Dependence of the longitudinal speed of sound of Ca3AsBr3 (Pm-3m) on share of Ca replaced by Sr

The target is a longitudinal speed of sound of 4.112 km/s for Ca3AsBr3 (Pm-3m), to within 0.030 km/s. The setting varied is share of Ca replaced by Sr, and each run uses PET-OMat-S in UPET. Calculations are available only at the following settings: 0, 33.3, 66.7 and 100 %.

The search begins at 0 %, with a result of 4.397 km/s. Too high a value at the very first setting, which lies at one end of the range, leaves settings on one side only. Of these, 66.7 % is tried next and gives 4.002 km/s. On a straight line through the previous two results the target falls at about 48 %. Running at 33.3 %, the nearest setting, gives 4.109 km/s. The search is complete after three runs, since the result lies within the tolerance.